The aim was to find which of 13 films with (10-10) faces that contain chlorine had an electron affinity of 1.08 eV, within 0.10 eV. The electron affinity was calculated for one candidate at a time with PBEsol in GPAW. Earlier calculations had already given the band gap for every candidate. These values are shown in the table.

| candidate | crystal structure | film | band gap (eV) |
|---|---|---|---|
| Ba3Cl5F(10-10) | – | 14 Å, F at the surface | 4.789 |
| Rb2LiRhCl6(10-10) | P-3m1 | 17.9 Å | 1.628 |
| LiAgCl2(10-10) | R-3m | 5.4 Å | 2.470 |
| CuCl(10-10) | wurtzite | 9.7 Å | 1.237 |
| Zn6As3BrCl2(10-10) | P31m | 6.2 Å | 1.442 |
| CsMgCl3(10-10) | P6_3/mmc | 12.5 Å | 5.153 |
| CsRbCl2(10-10) | P-3m1 | 12.0 Å | 4.527 |
| Ba3BrCl5(10-10) | – | 14 Å, Br at the surface | 4.370 |
| Ba3ICl5(10-10) | – | 14 Å, I at the surface | 3.510 |
| CsICl2(10-10) | R-3m | 7.2 Å | 2.136 |
| KTlCl2(10-10) | P-3m1 | 11.2 Å | 3.573 |
| Cs5RbCl6(10-10) | P-3m1 | 12.6 Å | 3.290 |
| AgCl(10-10) | wurtzite | 14.6 Å | 1.403 |

Earlier data on films with (10-10) faces that contain chlorine linked a larger band gap with a smaller electron affinity in most cases. This relation, limited to films with (10-10) faces that contain chlorine, directed the search.

1. The search began with Cs5RbCl6(10-10), which gave 2.08 eV.
2. Above target, so the search moved to a larger band gap: CsRbCl2(10-10) (4.527 eV) gave 1.75 eV.
3. The result lay above the target. The next candidate, CsMgCl3(10-10), had a larger band gap (5.153 eV) and gave 1.08 eV.

It matched 1.08 eV within the tolerance, which identified it as the crystal looked for. The search took three runs.